This section looks for the shear strain between [100] and [001] that gives Al2AsP (P-4m2) a mean nearest-neighbour distance of 2.4023 Å, allowing a tolerance of 0.0008 Å. The calculations were carried out with PBE in VASP. It should be said that runs could only be carried out at 0, +1.5, +3 and +4.5 %, and no intermediate settings were considered.

The first run, at +1.5 %, gives 2.4123 Å. This is too high. One result is not enough to tell which way to move, so a second run was done at 0 %, and it gives 2.4177 Å. A linear estimate from the last two runs puts the target at roughly +4.3 %, so the next run was at +4.5 %, the closest setting available. It gives 2.4021 Å. Since this is within the tolerance, the search stopped at this point, having taken three runs.